## Share of Sn replaced by Pb as a control on the mean nearest-neighbour distance of Sn2SeS (single layer)

At which share of Sn replaced by Pb does the mean nearest-neighbour distance of Sn2SeS (single layer) reach 2.680 Å, within 0.005 Å? I answer this question with calculations using PET-OMat-S in UPET. Calculations are available only at the following settings: 0, 25, 50, 75 and 100 %.

I started the search at 100 %, where the value comes out as 2.759 Å.

I began at one end of the range of settings, and the result there was too high. All remaining candidates lie on the opposite side, so the second run uses 75 %. It gives 2.731 Å.

Drawing a straight line through the two most recent points, I expect the target at about 29 %. The nearest setting I can use is 25 %, giving 2.690 Å.

Since the last change brought the value closer but not close enough, I went further, to 0 %, where the result is 2.663 Å.

The closest I can get is 25 %, which gives 2.690 Å. The target of 2.680 Å lies between the results for 0 % and 25 %, neighbouring settings with no other available setting between them, and neither is within the tolerance. Joining the two results by a straight line, I find the target at about 16 %.